I looked for the pressure that brings the volume per atom of GaN (wurtzite) to 11.15 Å³, within 0.03 Å³, using AM05 in VASP 6.6.1. Keep in mind that runs are only possible at 0, 3, 6, 9 and 12 GPa, so the answer has to be one of those settings.

Starting at 0 GPa, the result is 11.33 Å³. The value so far is too high. Since pressure lowers the volume per atom, the next setting to try is 6 GPa, which gave 11.00 Å³. The linear estimate from the last two runs is about 3.3 GPa. I used the nearest available setting, 3 GPa, and got 11.16 Å³. Good enough, as it's inside the tolerance, and the search ends there.